For LiSbS2 (P2_1/m), the share of S replaced by Se is sought at which the lattice parameter c equals 5.6726 Å within a tolerance of 0.0100 Å. The calculations are done with PBE in GPAW 26.7.0. Only the settings 0, 25, 50, 75 and 100 % are available for the runs.

The first run, at 75 %, gives 5.9131 Å.

This exceeds the target. To learn which way to go, a second run is made at 50 %, which gives 5.8307 Å.

A linear estimate from the last two results places the target at about 2 %. The closest setting available, 0 %, gives 5.6741 Å.

This is within the tolerance, and the search ends here.